Among 9 crystals of space group I-42d, I'm looking for one whose formation energy comes to -0.6730 eV/atom, within 0.0300 eV/atom. Method: N12 in VASP, one candidate per run. We already have the mean nearest-neighbour distance for all candidates from earlier calculations:

```
candidate	mean nearest-neighbour distance (Å)
CuInS2	2.344
ZnSnP2	2.399
MgGeBi2	2.789
MgGeAs2	2.469
MgGeSb2	2.683
Hg2SeS	2.593
AlAgS2	2.311
LiGaSe2	2.439
AlAuTe2	2.651
```

The choice leans on earlier results for crystals of space group I-42d, where a larger mean nearest-neighbour distance has mostly meant a higher formation energy. Candidate 1 is AlAuTe2, with a formation energy of -0.1881 eV/atom. Too high. Going to a smaller mean nearest-neighbour distance, I picked ZnSnP2 (2.399 Å), which gives -0.1972 eV/atom. The result is above the target, so the next candidate should have a smaller mean nearest-neighbour distance. AlAgS2 has 2.311 Å and comes out at -0.6591 eV/atom. That matches the target of -0.6730 eV/atom, and the search is done after three runs.